Screening crystals with the rock-salt structure for a given volume per atom

Candidates: 10 crystals with the rock-salt structure. Wanted: a volume per atom of 15.1 Å³, allowing 0.3 Å³. Each is calculated in turn with PET-OMat-S in UPET. The mean atomic mass of each candidate is already known:

| candidate | mean atomic mass (u) |
|---|---|
| TiAs | 61 |
| NbB | 52 |
| MoN | 55 |
| WN | 99 |
| HgO | 108 |
| NbP | 62 |
| BP | 21 |
| TiC | 30 |
| TiN | 31 |
| VH | 26 |

For crystals with the rock-salt structure, a higher mean atomic mass has mostly gone with a larger volume per atom in earlier results. This guides the choice here.

First candidate: WN, volume per atom 10.5 Å³. Too low, so next a crystal with a higher mean atomic mass: HgO (mean atomic mass 108 u), which gives 15.0 Å³. This crystal meets the target of 15.1 Å³. Search ended after two runs.